Using MACE-MPA-0 in MACE, we searched for the pressure giving a density of 8.45 g/cm³ for AuSn8Sb (C222), to within 0.05 g/cm³. Only the settings 0, 2, 4 and 8 GPa were accessible to the calculations.

Starting at 0 GPa, we obtained 7.56 g/cm³. 4 GPa came next and gave 8.07 g/cm³. It was chosen because the value had been too low and pressure raises the density. A straight line through the last two runs reached the target at about 7.0 GPa. The nearest available setting was 8 GPa, which gave 8.46 g/cm³. It was within the tolerance, so the search stopped there.